# Screening crystals with the zinc-blende structure by minimum direct gap

Our aim was to identify, among 11 crystals with the zinc-blende structure, a crystal with a minimum direct gap of 4.3 eV to within 0.1 eV. Each candidate's minimum direct gap was calculated in turn with MS2 in GPAW 26.7.0. The structures used here were relaxed beforehand with PBEsol.

The following table lists the candidates together with their mean atomic mass, known in advance.

| candidate | mean atomic mass (u) |
|---|---|
| SiGe | 50 |
| BAs | 43 |
| TiGe | 60 |
| GaP | 50 |
| BP | 21 |
| AlP | 29 |
| MgTe | 76 |
| GaAs | 72 |
| GaN | 42 |
| CdSe | 96 |
| CdTe | 120 |

The selection was guided by the trend seen earlier for crystals with the zinc-blende structure, in which a higher mean atomic mass mostly comes with a smaller minimum direct gap. The first candidate was CdSe, whose minimum direct gap came out as 0.9 eV. Since the value lay below the target, the next candidate was AlP, which has a lower mean atomic mass of 29 u, and its calculation returned 4.1 eV. From a linear estimate based on the last two results we expected the target near a mean atomic mass of 25 u, so we took BP, the closest remaining candidate at 21 u, and obtained 4.2 eV. The calculation for BP gave 4.2 eV, which satisfies the target of 4.3 eV. In total the search took three runs.